The question here is at which pressure the mean nearest-neighbour distance of AlCuF4 (P-43m) reaches 1.747 Å, within 0.001 Å. We answer it with PBEsol calculations in Quantum ESPRESSO 7.5. The choice is limited to 0, 2, 4 and 6 GPa. Runs at other settings are not possible.

Our starting point is 0 GPa, which gives 1.757 Å.

The result so far is too high, and pressure usually brings the atoms closer together. On that basis the search continues with 4 GPa, which returns 1.737 Å.

Following a straight line through the last two runs leads to roughly 2.0 GPa. The closest available setting, 2 GPa, yields 1.747 Å.

That is close enough to the target of 1.747 Å, and the search stops after three runs.